To find which of 13 crystals of space group Amm2 that contain arsenic had a formation energy of -0.0852 eV/atom (tolerance 0.0200 eV/atom), I calculated the formation energy candidate by candidate using the unnamed code with PBEsol. For every candidate the mean atomic mass was already available, as listed below.

| candidate | mean atomic mass (u) |
|---|---|
| In4As3P | 89.4 |
| Al4SbAs3 | 56.8 |
| Al2In2As3N | 65.3 |
| In4SbAs3 | 100.7 |
| Al2Ga2As3N | 54.0 |
| Au4SiPbAs2P2 | 123.5 |
| Al3InSbAs2P | 62.3 |
| Al2In2SbAs3 | 78.8 |
| Ga4SbAs3 | 78.2 |
| Ba2VAsO6 | 49.7 |
| Ga4Sb3As | 89.9 |
| In3BBiAs3 | 98.6 |
| Ga4AsP3 | 55.8 |

Among crystals of space group Amm2 that contain arsenic, earlier results showed mean atomic mass and formation energy mostly rising together: a higher mean atomic mass usually meant a higher formation energy. This guided the choice. My first pick was Al2In2SbAs3, with a result of -0.2299 eV/atom. Too low, so I moved to a higher mean atomic mass and tried In4As3P, whose mean atomic mass is 89.4 u. The result was -0.1925 eV/atom. From a linear estimate based on the last two results, the target corresponded to a mean atomic mass of roughly 119.8 u. The closest remaining candidate was Au4SiPbAs2P2, at 123.5 u, which gave 0.1042 eV/atom. A straight line through the last two results put the target at a mean atomic mass of about 101.7 u. Of the crystals left, In4SbAs3 came nearest (100.7 u), and it gave -0.1398 eV/atom. No untried candidate had a mean atomic mass between 100.7 u and 123.5 u, which is where the results and the search rule placed the crystal we were after. I closed the search at that point. The closest value came from In4SbAs3, at -0.1398 eV/atom.